A target Young's modulus among crystals of three elements

Among 10 crystals of three elements, I searched for one whose Young's modulus is 64 GPa to within 10 GPa. Each candidate was calculated separately with PET-OMAD-S in UPET 0.3.1.

Earlier calculations provide the mean nearest-neighbour distance for all candidates. I list them here.

```json
[
  {"candidate": "Si2Ge3Sn3 (P3m1)", "mean nearest-neighbour distance (Å)": 2.50},
  {"candidate": "Ta2Pd5Ir5 (P2/m)", "mean nearest-neighbour distance (Å)": 2.71},
  {"candidate": "MgSnN2 (P3m1)", "mean nearest-neighbour distance (Å)": 2.05},
  {"candidate": "Cd2TeSe (Cm)", "mean nearest-neighbour distance (Å)": 2.69},
  {"candidate": "HfTa3Si4 (Pm)", "mean nearest-neighbour distance (Å)": 2.52},
  {"candidate": "TiMo2B6 (R-3m)", "mean nearest-neighbour distance (Å)": 1.95},
  {"candidate": "Ta2NbC3 (I4/mmm)", "mean nearest-neighbour distance (Å)": 2.20},
  {"candidate": "In6Sb5P (P-3m1)", "mean nearest-neighbour distance (Å)": 2.94},
  {"candidate": "Ta3Al3N8 (R-3m)", "mean nearest-neighbour distance (Å)": 1.98},
  {"candidate": "La2PS (P4/mmm)", "mean nearest-neighbour distance (Å)": 2.95}
]
```

Earlier results for crystals of three elements show that those with a larger mean nearest-neighbour distance mostly have a lower Young's modulus. I use this to guide the choice.

I started with Ta2Pd5Ir5 and obtained 337 GPa. To bring the value down, I picked La2PS, with a larger mean nearest-neighbour distance (2.95 Å), and got 70 GPa. With this result inside the tolerance, I have found the crystal, after two runs.